GaCuI4 (P2/m): the pressure is sought at which the change in volume per atom equals -5.43 % within 0.50 %. Runs use r2SCAN+D3(BJ) in VASP. The available settings are limited to 1.5, 3, 4.5 and 6 GPa.

Run 1 at 6 GPa yields -14.89 %. The first run used the setting at one end of the range, and its value came out too low. That leaves only the settings on one side, so 4.5 GPa is tried next. It gives -12.51 %. The value moved toward the target without reaching it, so the next run goes further, to 3 GPa. It gives -9.53 %. By a linear estimate the target lies at about 0.9 GPa. The next run is at the nearest available setting, 1.5 GPa: -5.76 %. This is within tolerance. The search ends.